This search looks for the pressure at which the lattice parameter a of ReMoS4 (R3m) hits 3.23 Å to within 0.01 Å, using r2SCAN+D3(BJ) as implemented in VASP. Runs are possible only at 0, 1.5, 3 and 6 GPa.

At 1.5 GPa the result is 3.20 Å. Our last value was too low, and since pressure usually shortens the lattice parameters, we know where to look next. The run at 0 GPa gives 3.22 Å. That is within the tolerance, so the search ends here.